Target band gap among crystals that contain lithium

optB88-vdW calculations in SIESTA, one candidate at a time, seek a band gap of 3.08 eV (within 0.20 eV) among 11 crystals that contain lithium. The formation energy of each candidate is known from earlier calculations:

| candidate | structure | formation energy (eV/atom) |
|---|---|---|
| LiCl | rock salt | -2.1454 |
| Li5AgSO2 | P4/mmm | -1.5985 |
| NaLiAl2Se4 | C222_1 | -1.1610 |
| Li2AgI3 | Cmc2_1 | -1.2273 |
| LiScH2F2 | R3m | -2.1351 |
| LiScZn4Ge4 | P4mm | -0.0945 |
| LiAlO2 | P4_12_12 | -2.9915 |
| LiLu4ScS8 | F-43m | -2.2014 |
| LiBiO3 | R-3 | -1.2987 |
| NaLiSi4N6 | Cm | -1.3483 |
| LiInNCl | R3m | -0.9228 |

The choice is guided by earlier results for crystals that contain lithium: where the formation energy is higher, the band gap is mostly smaller. The search starts with NaLiSi4N6, whose band gap comes out as 4.58 eV. Too high, hence a higher formation energy. LiInNCl, at -0.9228 eV/atom, gives 0.98 eV. A straight line through the last two points calls for a formation energy of about -1.1710 eV/atom. NaLiAl2Se4, whose formation energy is -1.1610 eV/atom, comes nearest and gives 2.54 eV. A straight line through the last two results puts the target at a formation energy of about -1.2435 eV/atom. Of those left, Li2AgI3 comes nearest (-1.2273 eV/atom) and gives 3.15 eV. With the result inside the tolerance of the target, this crystal is the one sought. The search took four runs.